Adjusting biaxial strain in the (100) plane to reach a set strain normal to the plane for SnPb2O4 (P4_2/mbc)

This section looks for the biaxial strain in the (100) plane at which the strain normal to the plane of SnPb2O4 (P4_2/mbc) is 1.78 %, within 0.30 %. All runs use PBE in VASP 6.6.1. The accessible settings are limited to -2.4, -1.2, +1.2 and +2.4 %, and no intermediate values can be run.

The first run, at +1.2 %, gives -1.78 %. It is known that a crystal that is stretched in a plane usually gets thinner across it. With the current value too low, the search moves to -1.2 %, and the run returns 1.65 %. The search is complete, since this value is within the tolerance.